Which of 10 films with (100) faces that contain oxygen has a work function of 5.956 eV within 0.100 eV? Work function is calculated one candidate at a time with r2SCAN in VASP. Below are the mean nearest-neighbour distances of all candidates, as calculated earlier.

```
candidate,crystal structure,film,mean nearest-neighbour distance (Å)
IrRuO4(100),P-42_1m,8.9 Å,1.929
HfNbO4(100),P-42_1m,7.2 Å,1.941
RuWO4(100),Cmmm,10.2 Å,1.922
LaInO(100),P4/nmm,10.1 Å,2.516
CrO2(100),P4_2/mnm,11.0 Å,1.855
TiWO4(100),Pmn2_1,8.5 Å,1.884
KLaNb2O6(100),I-42m,8.5 Å,2.079
TiNbO4(100),Cmmm,13.2 Å,1.913
MgZnCdO3(100),P2_1/m,16.4 Å,2.103
TiRuO4(100),P-42_1m,9.3 Å,1.867
```

In earlier results for films with (100) faces that contain oxygen, mean nearest-neighbour distances and work functions mostly move in opposite directions: a larger mean nearest-neighbour distance usually means a smaller work function. This guides the choice.

The first candidate, TiRuO4(100), gives 6.479 eV.

Above the target, so a larger mean nearest-neighbour distance is tried next. IrRuO4(100), at 1.929 Å, gives 5.971 eV.

Match found after two runs: this crystal meets 5.956 eV within tolerance.